Finding the pressure at which Sr2CrFeSe6 (Fm-3m) has the density we want

The goal is a density of 5.501 g/cm³ for Sr2CrFeSe6 (Fm-3m), within 0.030 g/cm³. We look for the pressure that gives it. The runs use PBEsol in VASP 6.6.1. Nothing between the listed points is computed. The available settings are 0, 2, 4 and 8 GPa.

The first run is at 4 GPa. It gives 5.820 g/cm³.

Right now we are too high. From physics, pressure raises the density. So the next run should use 0 GPa. That run gives 5.493 g/cm³.

This meets the target 5.501 g/cm³ within the tolerance. No more runs are needed.